## Finding the biaxial strain in its plane at which PtSe2 (single layer) reaches a wanted mean nearest-neighbour distance

We look for the biaxial strain in its plane at which PtSe2 (single layer) has a mean nearest-neighbour distance of 2.5050 Å (to within 0.0010 Å), using PBEsol in Quantum ESPRESSO 7.5. Runs can be performed at -0.75, 0, +0.75 and +1.5 %, but not at any intermediate setting.

The first calculation, at 0 %, yields 2.4970 Å. The result so far is too low. Since stretching a crystal usually moves its atoms apart, we move to +0.75 %, which gives 2.5025 Å.

The trend is right but the step was too short, so we run at +1.5 % and get 2.5082 Å. The search ends without a match. Results for +0.75 % and +1.5 %, two adjacent settings, enclose 2.5050 Å but both miss the tolerance. We report +0.75 %, at 2.5025 Å, as the closest, and estimate from a straight line that the target would be reached at about +1.08 %.